**Finding the biaxial strain in the (0001) plane that gives RbC8 (P6/mmm) a chosen density**

The question here is at which biaxial strain in the (0001) plane the density of RbC8 (P6/mmm) reaches 2.407 g/cm³, to within 0.005 g/cm³. We answer it with PBE calculations in Quantum ESPRESSO 7.5. The calculations can only be run at the following settings: -1.5, 0, +1.5 and +3 %.

A first run at 0 % returns 2.432 g/cm³.

The result so far is too high. Since stretching a crystal usually lowers its density, the next setting should lie on the side that corrects this, so we ran +3 %, which gave 2.354 g/cm³.

A linear estimate from the last two runs puts the target at roughly +1.0 %. The nearest setting available is +1.5 %, and the run there yields 2.406 g/cm³.

This meets the target within the tolerance, and the search stops here. All together, three runs were made.